The task is to pick out, from 16 crystals of space group P-3m1 that contain nitrogen, a crystal whose band gap is 2.71 eV within 0.10 eV. Candidates are run one after another with GLLB-SC in GPAW 26.7.0. Before these runs the structures were relaxed with a different method, PBEsol. The table gives the mean atomic mass of every candidate, already known before the search.

| candidate | mean atomic mass (u) |
|---|---|
| Ga2InN3 | 49.4 |
| Al2BN3 | 17.8 |
| Al2GaN3 | 27.6 |
| GaIn2N3 | 56.9 |
| Ca2NCl | 32.4 |
| YAl2N3 | 30.8 |
| ScAl2N3 | 23.5 |
| Sc2InN3 | 41.1 |
| Sc2AlN3 | 26.5 |
| Hf2SN2 | 83.4 |
| Al2InN3 | 35.1 |
| YInN2 | 57.9 |
| Li2ZrN2 | 26.6 |
| CaMg2N2 | 23.3 |
| ScGaN2 | 35.7 |
| Sc2GaN3 | 33.6 |

Past results for crystals of space group P-3m1 that contain nitrogen: where the mean atomic mass is higher, the band gap is mostly smaller. Choosing candidates on that basis.

Run 1: Hf2SN2, with a band gap of 2.03 eV. Result below target. Next candidate GaIn2N3, whose mean atomic mass of 56.9 u is lower. It gives 1.09 eV. This went the wrong way. GaIn2N3 does not follow the rule, so there is more to it than the mean atomic mass. Search continues. Going to a lower mean atomic mass because the value is too low: ScGaN2, mean atomic mass 35.7 u, result 1.90 eV. That is below the target. Moved to a lower mean atomic mass with Sc2AlN3, at 26.5 u. Result: 1.77 eV. Sc2AlN3 breaks the rule of thumb, moving away from the target. So the mean atomic mass does not settle the matter by itself. Carrying on. Since the last result is too low, tried Al2BN3 (a lower mean atomic mass, 17.8 u) and got 4.97 eV. The last two results, joined by a straight line, meet the target at a mean atomic mass of about 23.9 u. Of the remaining crystals, ScAl2N3 (23.5 u) is closest. It gives 2.65 eV. Match found: this is the crystal that was looked for. Search closed.